### Selection of a crystal with a chosen density from crystals that contain zirconium

Which of 14 crystals that contain zirconium has a density of 11.52 g/cm³, within 0.30 g/cm³? The density is calculated with PBEsol in VASP 6.6.1, one candidate at a time. The mean atomic mass of each candidate is already known and is listed below.

| candidate | structure | mean atomic mass (u) |
|---|---|---|
| Zr3GeO8 | Pmm2 | 39.52 |
| ZrCo2Sn | Heusler | 81.95 |
| ZrMoC2 | P-6m2 | 52.80 |
| ZrZnO3 | C2/m | 40.92 |
| ZrHf3Sn4S16 | P2/m | 67.27 |
| Zr3HfNi4Sn4 | P-43m | 96.81 |
| ZrHf2W2N5 | Imm2 | 88.59 |
| ZrIr2MoSi2 | Pmc2_1 | 104.63 |
| ZrHfTi2N4 | Cm | 52.68 |
| Zr2TaNbN4 | Cm | 64.04 |
| ZrTa4WC6 | P3m1 | 89.24 |
| LiZr2Hf | Pmm2 | 91.97 |
| ZrTiN | P4/nmm | 51.03 |
| CaZrSnPbO6 | F-43m | 55.32 |

In earlier results for crystals that contain zirconium, the mean atomic mass and the density mostly rise together: a higher mean atomic mass comes with a higher density. The search uses this.

The calculation for CaZrSnPbO6, the first candidate, yields 6.74 g/cm³.

The value lies below the target. Next comes LiZr2Hf, which has a higher mean atomic mass, namely 91.97 u, and gives 7.31 g/cm³.

This is too low, so a crystal with a higher mean atomic mass is next: ZrIr2MoSi2, with 104.63 u. It gives 11.70 g/cm³.

This is the crystal sought. The search ends after three runs.